This section searches 9 crystals that contain indium for one with a band gap of 0.74 eV, within 0.03 eV, calculating one candidate at a time with LDA in GPAW. With r2SCAN, the crystal structures had been relaxed prior to the calculations reported here.

Already available for all candidates is the mean atomic mass, listed here.

| candidate | structure | mean atomic mass (u) |
|---|---|---|
| Ba2InBiO6 | Fm-3m | 69 |
| AlGa6InSb8 | F-43m | 96 |
| ScAl3In4N8 | Pm | 44 |
| In6As3P2N | P3m1 | 82 |
| ScIn2N3 | Immm | 53 |
| Al3Ga2InSb6 | Pm | 89 |
| In8AsP7 | Cm | 76 |
| In6P5N | P31m | 71 |
| YSc4InN6 | C2/m | 39 |

Guiding the choice is a trend seen in earlier results for crystals that contain indium: a higher mean atomic mass mostly goes with a smaller band gap.

First comes AlGa6InSb8, whose band gap comes out as 0.00 eV.

The next candidate, Ba2InBiO6, has a lower mean atomic mass (69 u), as the last result was too low. It gives 0.00 eV.

Since the result is too low, the next candidate has a lower mean atomic mass. ScAl3In4N8, with 44 u, gives 1.06 eV.

According to a straight line through the last two results, the target corresponds to a mean atomic mass near 52 u. ScIn2N3, whose mean atomic mass of 53 u is closest among those left, yields 0.77 eV.

That is close enough to 0.74 eV, so the search stops after four runs.